To find the share of As replaced by P at which the lattice parameter a of In2CdSnAs4 (I-42m) comes to 5.9247 Å within 0.0100 Å, we ran r2SCAN calculations in VASP. The possible settings were 0, 25, 50, 75 and 100 %, and runs were restricted to these.

The first run, at 50 %, gave 6.0187 Å. Because the value was too high and one run gave no direction, we made a second run at 25 %. It came out at 6.0741 Å.

Drawing a straight line through the last two results put the target near 92 %. The closest setting we could use was 100 %. It gave 5.9194 Å. This was close enough to 5.9247 Å, which ended the search after three runs.